For TiO2 (C2/m), we want the biaxial strain in the (001) plane at which its in-plane stress equals −12.5 GPa within 1.0 GPa. Runs with LDA in CP2K settle this. The settings available for the runs were -3, -1.5, +1.5 and +3 %, and no others.

The first run, at −1.5 %, gives −6.2 GPa.

The value so far is too high. Since more stretching needs more tensile stress, the next setting should lie on the side that corrects this, so we try −3 %, which gives −12.4 GPa.

The result is within the tolerance, so the search is complete after two runs in total.